Identification of a crystal of prescribed band gap among crystals of two elements

Calculations with QSGW in VASP 6.6.1 were performed for one candidate at a time, in order to identify among 12 crystals of two elements one whose band gap is 2.5 eV, within 0.3 eV. Relaxation of the crystal structures had been carried out with r2SCAN before these calculations.

Each candidate's mean atomic mass, known beforehand, is shown below.

| candidate | structure | mean atomic mass (u) |
|---|---|---|
| ZnO2 | Pa-3 | 32.46 |
| BAs | R-3m | 42.87 |
| CaO | rock salt | 28.04 |
| CdS | zinc blende | 72.23 |
| MgF2 | rutile | 20.77 |
| InP | P4_2/mnm | 72.90 |
| SrO | P6_3/mmc | 51.81 |
| InP | zinc blende | 72.90 |
| SiGe | P6_3mc | 50.36 |
| MgO | rock salt | 20.15 |
| AlN | rock salt | 20.49 |
| GeO2 | P3_121 | 34.88 |

In the search, use was made of the tendency, seen in earlier results for crystals of two elements, of a higher mean atomic mass to go mostly with a smaller band gap.

For InP (P4_2/mnm), the first candidate, the calculation gave 1.5 eV. This result is too low, so a candidate with a lower mean atomic mass was taken next: CdS, with a mean atomic mass of 72.23 u. It gave 2.6 eV. With this, the sought crystal was found after two runs in total.